**Thickness of a film with (10-11) faces needed for a chosen mean nearest-neighbour distance in KSbO3 (R-3)**

I look for the thickness of a film with (10-11) faces that gives KSbO3 (R-3) a mean nearest-neighbour distance of 2.0961 Å, within 0.0006 Å. Method: SevenNet-l3i5+D3(BJ), run in SevenNet. Runs are possible at 4.5, 9.1, 13.6 and 18.2 Å only.

First run, at 9.1 Å: 2.0977 Å. That is above the target. I cannot yet tell the direction, so I run 4.5 Å as well. Result: 2.0962 Å. This is close enough to 2.0961 Å. The search ends after two runs.